**Which of the films that contain tin has the required ionisation energy**

Target: an ionisation energy of 6.09 eV, within 0.08 eV, among 11 films that contain tin. Candidates were calculated one by one with r2SCAN in VASP.

Previous calculations provide the mean nearest-neighbour distance for every candidate, listed below.

```
candidate         crystal structure    film  mean nearest-neighbour distance (Å)
CdSn2As2(11-20)                R-3m   6.1 Å                                2.688
SnSeS(110)                     Imma   8.0 Å                                2.562
Si2GeSnC2(11-20)               P3m1   3.5 Å                                1.926
SnS2(110)                     I-42d   7.8 Å                                2.339
Sr2TiSnO6(100)               P4/mbm   5.7 Å                                2.018
Si2SnN4(010)                 P2_1/m   6.1 Å                                1.716
ZnSnAs2(110)                  I-42d   6.2 Å                                2.488
SnPb2Te2Se(100)                Imm2   6.7 Å                                3.008
Sn3TeSeS(11-20)                P3m1   8.5 Å                                2.732
Sn4PbSe5(110)                I4/mmm  12.0 Å                                2.772
Sr2HfSnO6(100)                 I4/m  11.4 Å                                2.118
```

Earlier results for films that contain tin suggest that the ionisation energy is mostly lower where the mean nearest-neighbour distance is larger, and the search uses this as a guide. Starting with ZnSnAs2(110), we obtain 5.13 eV. The result is below the target, so we moved to Sr2TiSnO6(100), whose mean nearest-neighbour distance is smaller at 2.018 Å. It gives 5.80 eV. Linearly, the target should lie at a mean nearest-neighbour distance of about 1.815 Å. The nearest remaining crystal is Si2SnN4(010) (1.716 Å), which gives 6.06 eV. So this is the one, and the search is complete after three runs.